Among 11 crystals that contain sodium, one with an effective electron mass of 0.22 mₑ to within 0.01 mₑ is sought. Each candidate in turn is calculated with PBE in VASP.

Previous calculations provide the band gap for all candidates.

```
candidate            band gap (eV)
NaLiSiH6 (F-43m)               1.5
NaAgTe (P4/nmm)                0.4
Na2LiC3N3O3 (Cm)               4.5
NaCl (CsCl type)               4.0
NaCuAg2I4 (P-42m)              1.4
Na3CaYSe4 (P-43m)              2.5
KNaLa2Sn4O12 (Pmm2)            1.2
Na4BrF3 (Pm-3m)                5.0
Cs2NaAlF6 (Fm-3m)              6.7
NaBiO2 (C2/c)                  1.2
Na2SnPbI6 (P4/m)               1.1
```

Earlier results for crystals that contain sodium show that those with a larger band gap mostly have a larger effective electron mass. This relation guides the choice among the candidates.

The search starts with NaAgTe, which gives 0.08 mₑ. To raise the value, a crystal with a larger band gap is needed. Na3CaYSe4, with 2.5 eV, gives 0.38 mₑ. The last two results, joined by a straight line, point to a band gap of about 1.4 eV. The next candidate is NaCuAg2I4, whose band gap of 1.4 eV comes closest, and it gives 0.22 mₑ. The result agrees with 0.22 mₑ within the tolerance, which identifies this crystal as the one sought.